The goal is a formation energy of -0.5446 eV/atom, within 0.1000 eV/atom. There are 11 crystals of four elements to choose from, and each is calculated with SCAN+rVV10 in VASP only when needed. Before starting, look at the volume per atom of the candidates, which earlier calculations provide:

```
candidate    structure  volume per atom (Å³)
In4SbAs2P        P-42m                28.838
Al3CuAs2S2       P-4m2                20.293
La2AlInO6          R-3                12.330
In2Bi2Te3S3         Pm                28.726
Ca2MgAsN        P4/mmm                19.048
Al3CuP2Te2       P-4m2                23.331
NiAuSnSb          P3m1                19.281
Bi4Te4SO          P2/m                29.455
GaWBiO6           P312                12.609
LiIn3Sb2Te2      P-4m2                33.455
Hf2FeNiO6           R3                11.200
```

To pick the next candidate, we use a trend seen in earlier results for crystals of four elements: a larger volume per atom mostly comes with a higher formation energy.

As a first candidate, LiIn3Sb2Te2 gives -0.4141 eV/atom.

Since the result is too high, we pick a crystal with a smaller volume per atom, namely Bi4Te4SO (29.455 Å³), and get -0.2586 eV/atom.

For Bi4Te4SO, the value moved the wrong way. The volume per atom alone does not decide the outcome, so we keep going. Since the result is too high, we pick a crystal with a smaller volume per atom, namely In2Bi2Te3S3 (28.726 Å³), and get -0.3396 eV/atom.

That is too high, so the next candidate should have a smaller volume per atom: Al3CuP2Te2, with 23.331 Å³. It gives -0.5126 eV/atom.

That is within the tolerance, so this crystal is the answer, found after four runs.